Which biaxial strain in the (0001) plane gives Ta2Se3S (R3m) a strain normal to the plane of 0.5 %, within 0.1 %? Runs with PBE+D3(BJ) in VASP are used to find it. Runs are available only at -3, -1.5, +1.5 and +3 %.

Starting at +3 %, the calculation gives -1.4 %. So far the result is too low. Because a crystal that is stretched in a plane usually gets thinner across it, the search moved to +1.5 %. That run gave -0.6 %. The last two runs, joined by a straight line, point to about -0.6 %. The next run is at -1.5 %, the nearest setting. It gives 0.5 %. The target of 0.5 % is reached within the tolerance. The search ends here after three runs.